A search among crystals of space group P4/mmm for a crystal with a given volume per atom

This protocol describes a search through 9 crystals of space group P4/mmm for a volume per atom of 10.82 Å³, within 0.10 Å³. The candidates are calculated one by one with VASP 6.6.1 at the PBEsol level. The following table gives the known mean atomic mass of the candidates.

| candidate | mean atomic mass (u) |
|---|---|
| ScPb2PO6 | 59 |
| TaSnPb2O6 | 81 |
| FeCo6Pt | 76 |
| La2Ti2SO5 | 49 |
| Ca2MgNiO6 | 26 |
| Sn2AsP | 86 |
| NbGa2Ni9 | 63 |
| Mn6AlGa | 53 |
| AlCo6Cu | 56 |

The choice is guided by earlier results for crystals of space group P4/mmm. In those, crystals with a higher mean atomic mass mostly show a larger volume per atom.

1. Run 1: NbGa2Ni9, which gives 11.26 Å³.
2. The value exceeds the target. A candidate with a lower mean atomic mass is AlCo6Cu (56 u), and its result is 10.83 Å³.

The search is complete: this is the crystal we were after, found after two runs.